The lattice parameter a of Hg3PbTe3Se (P4/mmm) is to be brought to 6.046 Å, within 0.010 Å, by a suitable choice of pressure. The calculations use PBEsol in VASP 6.6.1. Calculations can be run only at the settings 0, 1.5, 3, 4.5 and 6 GPa, so the answer has to be taken from among these values.

The first run, at 0 GPa, gives 6.103 Å.
It is known that pressure usually shortens the lattice parameters. As the value obtained so far is too high, the search moves to 3 GPa, and the result there is 5.987 Å.
A straight line through the last two runs reaches the target at about 1.5 GPa. The nearest available setting is 1.5 GPa, which gives 6.040 Å.
This is within the tolerance of the target, so the search ends after three runs.

The following table records each of these runs in sequence, from the first to the last.

```
pressure (GPa)  a (Å)
0               6.103
3               5.987
1.5             6.040
```